### Matching a wanted band gap within crystals that contain caesium

Which of 9 crystals that contain caesium has a band gap of 5.006 eV, within 0.200 eV? We calculate the band gap for one candidate at a time with LAK in VASP. A relaxation with r2SCAN precedes these calculations and supplies the crystal structures. For all candidates, the mean atomic mass is available beforehand, as listed below.

```
candidate	structure	mean atomic mass (u)
CsKPO3F	Pnma	38.6
Cs2AlTlCl6	P4/mmm	71.0
Cs2PO3F	Pnma	52.0
Cs2AgSbBr6	Fm-3m	97.5
CsRbSnI5Br	Imm2	116.8
Cs3KP2O6F2	Pmn2_1	45.3
Cs3BrCl2	P-3m1	91.6
Cs2SnPbBr2Cl4	I4/mmm	89.3
CsNiF3	cubic perovskite	49.7
```

The search draws on earlier results for crystals that contain caesium, which show that a higher mean atomic mass mostly comes with a smaller band gap.

We start with Cs2AlTlCl6, which gives 0.000 eV. The result lies below the target. We move to a lower mean atomic mass and take CsKPO3F (38.6 u), which yields 5.305 eV. The last two results suggest, by a linear estimate, a mean atomic mass of about 40.4 u, so the next candidate is Cs3KP2O6F2 (45.3 u). Its result is 5.214 eV. Joining the last two results by a straight line gives a mean atomic mass of roughly 60.6 u. We take Cs2PO3F (52.0 u), the nearest candidate left, and obtain 5.122 eV. This crystal matches the target of 5.006 eV, so no further candidate is needed.